Finding the share of N replaced by C that gives HfN (rock salt) the wanted density

For HfN (rock salt), we search for the share of N replaced by C that gives a density of 14.08 g/cm³ within 0.06 g/cm³, calculating each setting with LDA in VASP. Keep in mind that calculations are available only at 0, 25, 50, 75 and 100 %, so the answer has to be one of these settings.

The first run, at 75 %, gives 13.46 g/cm³. The result falls short of the target. A second point is needed to see the trend, and at 100 % we find 13.19 g/cm³. From the last two runs, a linear estimate gives roughly 18 %. The closest available choice is 25 %, where we find 14.07 g/cm³. This is within the tolerance, so the search stops here.